The lattice parameter c of Ca2TaBiO6 (I4/m) should come to 8.36 Å, give or take 0.01 Å. We vary the pressure and compute the lattice parameter c with PBE in Quantum ESPRESSO 7.5. The search is limited to 0, 2.5, 5 and 10 GPa. Runs at other settings are not possible.

A first calculation at 0 GPa returns 8.48 Å. So far the result is too high. We know that pressure usually shortens the lattice parameters. This points to 2.5 GPa, which gives 8.45 Å. A linear estimate from the last two runs points to about 10.0 GPa. We run the nearest setting, 10 GPa, and get 8.36 Å. This is within the tolerance, so the search ends.